Among 9 crystals of space group P3m1, I look for one whose minimum direct gap is 0.579 eV within 0.050 eV. Each candidate gets its own AM05 calculation in ABINIT 10.8.3. Before these calculations, I relaxed the crystal structures with PBE. The mean atomic mass of all candidates is known beforehand. It is given in the following table.

```
candidate	mean atomic mass (u)
ScAlN2	25
ScInN2	47
TiSiC2	25
Zn6Te2SeS3	69
MgHgS2	72
MgZn2O3	34
GaIn2P3	65
Pb2TeS	144
Zn2TeS	73
```

Earlier results for crystals of space group P3m1 show that those with a higher mean atomic mass mostly have a smaller value of minimum direct gap. I use this to choose the next candidate.

1. For Zn2TeS, the first candidate, the minimum direct gap comes out as 0.224 eV.
2. Since this falls short, the next candidate should have a lower mean atomic mass. I choose GaIn2P3, at 65 u, and get 0.403 eV.
3. Drawing a straight line through the last two points, I expect the target near a mean atomic mass of 57 u. I take ScInN2, at 47 u the nearest one left, and get 1.391 eV.

After three runs, I stopped the search at this point. The results so far and the rule guiding the search place the wanted crystal at a mean atomic mass between 47 u and 65 u, yet none of the candidates I have not tried falls in that interval. The closest result was that of GaIn2P3, at 0.403 eV.